Searching among crystals of space group Cmmm that contain oxygen for a chosen mean nearest-neighbour distance

Among 11 crystals of space group Cmmm that contain oxygen, is there one whose mean nearest-neighbour distance comes to 2.107 Å, within 0.020 Å? The mean nearest-neighbour distance of each candidate is worked out in turn, using MACE-MPA-0 in MACE 0.3.16.

The mean atomic mass of each candidate is already known, and is listed below.

```
candidate	mean atomic mass (u)
NbVO4	35
Mg7ZnO8	23
Bi4TeSO4	106
CrSiO4	24
Zr2SnPb3O9	71
MgBi2O6	60
Si3GeO8	24
HfVO4	49
TaSeO	92
TiIrO4	51
Ti3WO8	38
```

Earlier results for crystals of space group Cmmm that contain oxygen show that those with a higher mean atomic mass mostly have a larger mean nearest-neighbour distance as well, which helps to guide the choice. For Ti3WO8, the first crystal calculated, the mean nearest-neighbour distance is 1.975 Å. That is too low, so the next candidate should have a higher mean atomic mass: MgBi2O6, with 60 u. It gives 2.119 Å. That settles it: this is the crystal that meets the target of 2.107 Å.